We search for the strain along [1-100] under uniaxial stress that sets the volume per atom of TaWC2 (P3m1) to 13.247 Å³ within 0.009 Å³. Each run uses PBE in CP2K 2026.2. Calculations are available only at -3.6, -2.4, -1.2 and 0 %.

At 0 %, the first calculation yields 13.345 Å³. The result to date is too high. The next step follows from the fact that stretching a crystal usually gives it more volume. Setting -2.4 % gives 13.267 Å³.

The direction is correct and the distance is not yet sufficient. A run at -3.6 % returns 13.222 Å³. No available setting meets the target. The neighbouring settings -3.6 % and -2.4 % bracket 13.247 Å³, but both miss the tolerance. -2.4 % comes closest and gives 13.267 Å³. A straight line between the two results crosses the target near -2.9 %.

All runs are listed below in the order in which they were made.

| strain (%) | volume per atom (Å³) |
|---|---|
| 0 | 13.345 |
| -2.4 | 13.267 |
| -3.6 | 13.222 |